For Cu2HgGeS4 (I-42m), the strain along [110] under uniaxial stress giving a volume per atom of 19.602 Å³ within 0.007 Å³ is located with PBEsol calculations in VASP. Results can be obtained at 0, +0.75, +1.5 and +2.25 % and at no intermediate or additional settings.

A first run is made at +2.25 %, giving 19.648 Å³. It is known that stretching a crystal usually gives it more volume. With the current value too high, +0.75 % was therefore chosen next, and 19.552 Å³ was obtained.

Linear estimation from the last two runs gives about +1.53 %. The run is made at +1.5 %, the closest available, with the result 19.601 Å³. The target is met at +1.5 % with 19.601 Å³. In all, three runs were made.

All runs described above are listed below in the order in which they were made.

```
strain (%)  volume per atom (Å³)
2.25                      19.648
0.75                      19.552
1.5                       19.601
```